Calculations with r2SCAN in the unnamed code are used to find at which share of Al replaced by Sc the transverse speed of sound of AlN (zinc blende) equals 4.24 km/s, within 0.08 km/s. Calculations are available only at 0, 25, 50, 75 and 100 %.

The search begins at 25 %, which gives 5.18 km/s. That is too high. To find out which way the value moves, a second run is made at 0 %, and it gives 6.37 km/s. A linear estimate from the two latest runs gives about 45 %. Running at 50 %, the closest available setting, yields 4.40 km/s. That moved toward the target without reaching it. The next run goes further, to 75 %, and gives 4.00 km/s. The search ends without a match. Between 50 % and 75 %, two adjacent settings, the result crosses the target of 4.24 km/s, although neither comes within the tolerance. Of the two, 50 % comes closest with 4.40 km/s. Interpolating linearly gives a setting of about 60 %.